**Which crystal to pick among crystals that contain aluminium for a target minimum direct gap**

We looked for a crystal among 12 crystals that contain aluminium whose minimum direct gap is 0.568 eV, within 0.100 eV, calculating one candidate at a time using PBEsol in VASP. Below, each candidate is listed with its formation energy as found in earlier calculations.

```
candidate    structure  formation energy (eV/atom)
Al4Sb2AsP         P3m1                      -0.240
Al2InSbN4           Pm                      -0.511
Al2In2Sb3As       Pmm2                      -0.115
LuYAl2O6          P3m1                      -3.169
Al5BAs6           Pmm2                      -0.281
AlCdSbS4           I-4                      -0.514
Al2GaIn2N5          C2                      -0.708
Al2Ga2InN5          Cm                      -0.823
NbAlO4            C2/c                      -2.895
MgAlSe2I          P2/m                      -0.740
Al4SbAs3         P-43m                      -0.327
YAlGaN3           I4mm                      -0.932
```

Among crystals that contain aluminium, a higher formation energy has mostly gone with a smaller minimum direct gap in earlier results, and the search uses this. Starting with Al2In2Sb3As, the calculated minimum direct gap is 0.324 eV. The value falls short, which points to a crystal with a lower formation energy. Next is Al4SbAs3 (-0.327 eV/atom), giving 0.629 eV. So this is the crystal we were after, and no further candidates need checking.